### Searching among crystals that contain aluminium for a given effective hole mass

Calculations with MS2 in GPAW 26.7.0 are used to find which of 14 crystals that contain aluminium reaches an effective hole mass of 2.178 mₑ, within 0.080 mₑ. We go through the candidates one by one. The crystal structures were relaxed beforehand with PBE, a different method from the one used for these values. Before we begin, it helps to see what is known. Earlier calculations give the following band gaps for the candidates.

| candidate | structure | band gap (eV) |
|---|---|---|
| AlIn2As2P | Cm | 0.89 |
| Al3SbAsP | P3m1 | 0.91 |
| AlGaInP3 | Imm2 | 1.85 |
| Al4As3P | Amm2 | 1.69 |
| GaAlSb2 | Pmc2_1 | 0.73 |
| Al8As7P | Pm | 1.75 |
| AlGa5As3P3 | Pm | 1.46 |
| Al3BAs2P2 | Pmm2 | 1.13 |
| AlN | wurtzite | 4.41 |
| GaAlAs2 | P3m1 | 1.23 |
| AlB2SbP2 | P3m1 | 0.89 |
| LiAlSiGeO6 | C2 | 4.44 |
| Al3InAs2P2 | Pm | 1.32 |
| YAlN2 | R3m | 1.93 |

Among crystals that contain aluminium, a larger band gap has mostly gone with a larger effective hole mass in earlier results. This helps us decide which candidate to try.

Our first calculation is for GaAlAs2. The effective hole mass is 0.191 mₑ.

The value is below the target. We therefore choose AlN, which has a larger band gap of 4.41 eV, and obtain 0.648 mₑ.

Too low. To bring the value up, we move to a larger band gap. The next candidate is LiAlSiGeO6 with 4.44 eV, and it gives 2.196 mₑ.

That is close enough to 2.178 mₑ, and the search ends with this crystal.